We have been determining, by calculation with PBE+D3(BJ) in VASP 6.6.1, which strain along [100] under uniaxial stress gives Hg6Si2O7 (C2/m) a mean nearest-neighbour distance of 1.8632 Å to within 0.0008 Å. Only the settings -1.6, -0.8, 0, +0.8 and +1.6 % were available for runs, and no values between them have been computed.

We began at 0 % and obtained 1.8577 Å. Since stretching a crystal usually moves its atoms apart, and the value found so far was too low, the search shifted to +0.8 %, where the result was 1.8614 Å. That step was in the right direction but fell short, and going on to +1.6 % gave 1.8656 Å. The search ended without a setting that meets the tolerance. The target of 1.8632 Å lies between the results for the neighbouring settings +0.8 % and +1.6 %, but neither comes close enough, and the nearer of the two is +0.8 % with 1.8614 Å. A straight line between the two results reaches the target at about +1.14 %.